Task: among 8 crystals that contain yttrium, find one with a band gap of 0.912 eV ± 0.200 eV. Candidates are calculated one by one with PW91 in FLEUR. The crystal structures had been relaxed beforehand with r2SCAN.

For every candidate the mean atomic mass is known beforehand. It is given below.

| candidate | structure | mean atomic mass (u) |
|---|---|---|
| YPd2Sb2 | P4/nmm | 109 |
| Y3ScO6 | P3m1 | 41 |
| Y4AsClO4 | P2/m | 53 |
| YAl2 | cubic Laves | 48 |
| YIr2 | cubic Laves | 158 |
| Y3ScO6 | Cmc2_1 | 41 |
| YSc3Al2N6 | P3m1 | 30 |
| Y3ScO6 | R-3 | 41 |

Earlier results for crystals that contain yttrium show that those with a higher mean atomic mass mostly have a smaller band gap. This trend, which holds for crystals that contain yttrium, was used to guide the choice.

Starting with YIr2, a band gap of 0.000 eV is obtained. Too low. Next is Y4AsClO4, whose mean atomic mass is lower (53 u). Result: 0.958 eV. Y4AsClO4 meets the target with 0.958 eV, after two runs.